### Finding the right pressure for a chosen density in GeO2 (rutile)

We look for the pressure that gives GeO2 (rutile) a density of 6.16 g/cm³, within 0.01 g/cm³. Each run is a rigid-ion Morse calculation in LAMMPS 22 Jul 2025. Runs were possible at a fixed set of settings only. These were 0, 4, 8 and 12 GPa.

The search begins at 12 GPa, with a result of 6.40 g/cm³. It is known that pressure raises the density. With the value too high, the search turns to 4 GPa. The result there is 6.24 g/cm³. Fitting a straight line to the last two runs gives about 0.0 GPa. So the next run is at 0 GPa. It gives 6.16 g/cm³. The value is within the tolerance. No further runs are needed.